## On the thickness of a film with (10-10) faces needed for a given electron affinity in CdTe (wurtzite)

The question here is the thickness of a film with (10-10) faces at which CdTe (wurtzite) attains an electron affinity of 3.93 eV, within 0.04 eV, and it is answered by calculations with PW91 in GPAW. Prior to the calculations, PBE was used to relax the crystal structures. Runs could be performed at 4, 8.1, 12.1 and 16.1 Å and at no other settings.

At 16.1 Å, the first run yields 4.27 eV. With the first run placed at the extreme end of the range and its result too high, the search could only move in one direction. 12.1 Å was therefore tried next, giving 4.13 eV. Continuing in the same direction to 4 Å gives 3.49 eV, since the last step did not go far enough. Next comes 8.1 Å, between 4 Å and 12.1 Å, whose results enclose the target. It gives 3.95 eV. Since this is within the tolerance of the target value, the search was complete after four runs.